Searching among crystals of space group C2/m for a chosen effective hole mass

Which of 10 crystals of space group C2/m has an effective hole mass of 0.75 mₑ, within 0.07 mₑ? Calculations with PBEsol in VASP, one candidate at a time, can find out. For every candidate, the band gap is known from previous calculations:

| candidate | band gap (eV) |
|---|---|
| LaAl2Cu3O6 | 2.021 |
| La2AlCu3O6 | 2.108 |
| Ba2LaAg5S6 | 1.205 |
| ZnSn2O3 | 1.305 |
| BaSrMg4Sb4 | 0.837 |
| Si3SnO8 | 3.317 |
| Cs3Mg3Br7Cl2 | 3.886 |
| Y2Sc3InN6 | 0.504 |
| Sc4GaN5 | 0.319 |
| Sc4AlGaN6 | 0.602 |

Previous results offer a hint for crystals of space group C2/m: where the band gap is larger, the effective hole mass is mostly larger too.

The first candidate is Sc4GaN5, and its effective hole mass comes out as 0.43 mₑ. To bring the value up, a crystal with a larger band gap is chosen: Sc4AlGaN6, at 0.602 eV. It gives 0.43 mₑ. Below the target, then. Next in line is Ba2LaAg5S6, chosen for its larger band gap of 1.205 eV, and it gives 0.73 mₑ. This crystal fits, and the search ends here.